Using VASP with SOGGA, candidates from 12 crystals that contain tellurium are calculated one by one until the formation energy matches -0.40 eV/atom within 0.02 eV/atom. Before starting, look at the volume per atom of the candidates, which earlier calculations provide:

| candidate | structure | volume per atom (Å³) |
|---|---|---|
| Li2HgPbTe4 | I-42m | 32.111 |
| ZnCuTe2 | P3m1 | 25.603 |
| ZnTe | P6_422 | 24.740 |
| Mg2Zn3TeSe4 | R3m | 24.807 |
| LiCuHgPbTe4 | I-4 | 31.072 |
| ZnTe | wurtzite | 27.601 |
| ZnTe | zinc blende | 27.588 |
| CdCu4HgSn2Te8 | Amm2 | 29.121 |
| PdTe | NiAs type | 20.701 |
| TeSeO6 | R-3 | 10.542 |
| Cu2HgPbTe4 | I-42m | 29.877 |
| TeO3 | R-3c | 11.598 |

In earlier results for crystals that contain tellurium, crystals with a larger volume per atom mostly show a higher formation energy. That is the rule used here to select candidates.

First, TeO3 is calculated, giving -0.94 eV/atom. With the value below the target, ZnCuTe2 is chosen for its larger volume per atom of 25.603 Å³. It yields -0.12 eV/atom. Taking a straight line through the last two points, the target falls at a volume per atom of about 20.821 Å³. Nearest among the rest is PdTe at 20.701 Å³, giving -0.39 eV/atom. Since the result lies within the tolerance, the search is over and this crystal is the one sought.